Using rSCAN in VASP, calculate the Fermi velocity of 12 crystals that contain silicon one by one until one comes to 5.55 ×10⁵ m/s within 0.20 ×10⁵ m/s. Before these runs the structures were relaxed with a different method, r2SCAN.

Each candidate's mean atomic mass, known beforehand, is listed below.

```
candidate	mean atomic mass (u)
ZrSi (Cmcm)	59.65
TaNbSi2 (P-6m2)	82.51
NbSiC2 (P-4m2)	36.25
WSiC2 (P-4m2)	58.99
TaSiC2 (P-4m2)	58.26
SnGeSiC (Pmm2)	57.86
HfSi (Cmcm)	103.29
NbSi (Cmcm)	60.50
MoSiC2 (P-4m2)	37.01
Pt2Si (I4/mmm)	139.41
TiSi (Cmcm)	37.98
TaNbSi2 (R-3m)	82.51
```

Within crystals that contain silicon, earlier results suggest that a higher mean atomic mass mostly means a higher Fermi velocity. Candidates picked with that in mind.

Run 1: TaNbSi2 (P-6m2), with a Fermi velocity of 4.12 ×10⁵ m/s. Too low, so next a crystal with a higher mean atomic mass: HfSi (mean atomic mass 103.29 u), which gives 5.52 ×10⁵ m/s. This is the crystal sought (target 5.55 ×10⁵ m/s). Search stopped after two runs.